## Cd4SiGeO8 (P2/m): setting the mean nearest-neighbour distance by biaxial strain in the (010) plane

The question is which biaxial strain in the (010) plane brings the mean nearest-neighbour distance of Cd4SiGeO8 (P2/m) to 2.0049 Å, within 0.0010 Å. Calculations with r2SCAN in VASP answer it. The available settings are 0, +0.8, +1.6 and +2.4 %. No others can be run.

The first run, at 0 %, gives 1.9791 Å.
So far the result is too low. Since stretching a crystal usually moves its atoms apart, the next setting is +0.8 %. It gave 1.9874 Å.
A straight line through the last two results points to roughly +2.49 %. The next run uses +2.4 %, the nearest setting. It yields 2.0044 Å.
This is within the tolerance. The search ends.